**Selecting carbon-doped crystals by gap between filled and empty levels**

Among 13 carbon-doped crystals, one with a gap between filled and empty levels of 0.579 eV within 0.030 eV is sought. PBE calculations in Quantum ESPRESSO treat one candidate at a time. The table lists the change in volume per atom of every candidate, taken from earlier calculations.

| candidate | crystal structure | defect | change in volume (%) |
|---|---|---|---|
| Ga2PN | P-4m2 | C-doped, cell of 32 atoms | 0.2 |
| Si3Ge3N8 | P-6 | C-doped, cell of 28 atoms | 1.5 |
| Al4P3N | P-43m | C-doped, cell of 32 atoms | -3.3 |
| Sc2InN3 | I4/mmm | C-doped, cell of 30 atoms | 0.7 |
| BN | wurtzite | C-doped, cell of 36 atoms | 0.8 |
| Al5SbAs4 | R3m | C-doped, cell of 30 atoms | -4.5 |
| Si5Ge7N16 | P1 | C-doped, cell of 28 atoms | 1.2 |
| ScInN2 | P3m1 | C-doped, +3.6% biaxial strain in the (0001) plane, cell of 36 atoms | 0.4 |
| ScAlN2 | R-3m | C-doped, cell of 28 atoms | 1.0 |
| Si2GeN4 | Pm | C-doped, cell of 28 atoms | 1.1 |
| SiGe5N8 | Pm | C-doped, cell of 28 atoms | 1.1 |
| Mg2SiGeN4 | Pc | C-doped, cell of 32 atoms | 1.1 |
| Ca2NCl | P-3m1 | C-doped, cell of 36 atoms | 1.2 |

Within carbon-doped crystals, earlier data link a larger change in volume per atom with a larger gap between filled and empty levels in most cases. This guides the choice, and the rule is not applied beyond carbon-doped crystals. The search begins with C-doped Si5Ge7N16, whose gap between filled and empty levels comes out at 0.928 eV. Above target, so a smaller change in volume per atom is needed. C-doped Ga2PN, at 0.2 %, gives 0.000 eV. Drawing a straight line through the last two results gives a change in volume per atom near 0.8 %. C-doped BN, with 0.8 %, is the closest left and gives 0.000 eV. Below target, so a larger change in volume per atom is needed. C-doped Si2GeN4, at 1.1 %, gives 0.592 eV. This crystal is the one that was looked for. No further candidates are checked.